**Selecting from crystals of space group R3m by minimum direct gap**

We search 14 crystals of space group R3m for a minimum direct gap of 1.0 eV within 0.1 eV, calculating each candidate separately with LDA in CP2K 2026.2. Before these calculations, we relax all crystal structures with PBEsol.

Each candidate comes with a known mean atomic mass, listed below.

| candidate | mean atomic mass (u) |
|---|---|
| Al2CS | 24.51 |
| Si3SnO8 | 27.58 |
| B4As2PN | 29.76 |
| Ca3BiPO8 | 37.55 |
| Ca3SbPO8 | 30.84 |
| MgZn3O4 | 35.56 |
| CsGeBr3 | 89.05 |
| GaBAs2 | 57.59 |
| Ca3AsPO8 | 27.24 |
| Ga3In2N5 | 50.88 |
| Al5Ga2N7 | 26.60 |
| Zn4CdSe5 | 76.88 |
| YSc2In2N5 | 47.85 |
| Al2GaB2N5 | 21.53 |

For crystals of space group R3m, earlier results link a higher mean atomic mass to a smaller minimum direct gap in most cases, and the choice of the next candidate follows this trend.

First, we calculate Al2CS and obtain 1.7 eV. To bring the value down, the next candidate is MgZn3O4, with a higher mean atomic mass of 35.56 u. It gives 1.0 eV. With this result inside the tolerance, the search is complete.